**Looking through crystals of space group P2_13 for the required density**

Among 8 crystals of space group P2_13, I am looking for one with a density of 5.354 g/cm³, within 0.200 g/cm³. I calculate the density one candidate at a time with PBE in VASP 6.6.1. Here is the mean atomic mass of every candidate, known in advance.

| candidate | mean atomic mass (u) |
|---|---|
| Sb2AsP | 87.35 |
| NiAsSe | 70.86 |
| MnGe | 63.78 |
| SnSO | 55.59 |
| MgPt | 109.69 |
| Al2AsP | 39.96 |
| GaHg | 135.16 |
| MoGe | 84.29 |

To choose the next candidate, I relied on earlier results for crystals of space group P2_13: in these, a higher mean atomic mass mostly comes with a higher density. I started with Al2AsP. Its density comes out as 3.269 g/cm³. Since the result is too low, I moved to MnGe, whose mean atomic mass is higher at 63.78 u. The result is 7.863 g/cm³. From a linear estimate over the last two runs, the mean atomic mass should be about 50.77 u. The closest remaining candidate is SnSO at 55.59 u, which gives 5.654 g/cm³. At this stage I have no further candidate to try. According to my results and the rule behind the search, the mean atomic mass of the wanted crystal should be between 39.96 u and 55.59 u, and none of the untried crystals lies there. The closest I reached was 5.654 g/cm³, for SnSO.